The aim is to find the biaxial strain in the (001) plane at which the mean nearest-neighbour distance of Ge2SiN4 (P2_1/m) reaches 1.7801 Å, to within 0.0007 Å. This is determined from calculations with PET-OMAD-S+D3(BJ) in UPET. Calculations are available only at 0, +0.8, +1.6 and +2.4 %.

The search begins at 0 %, which gives 1.7712 Å. At this stage the result is too low. It is known that stretching a crystal usually moves its atoms apart, so the search moved to +1.6 %, which gave 1.7802 Å. The result is within the tolerance, and no further runs are needed.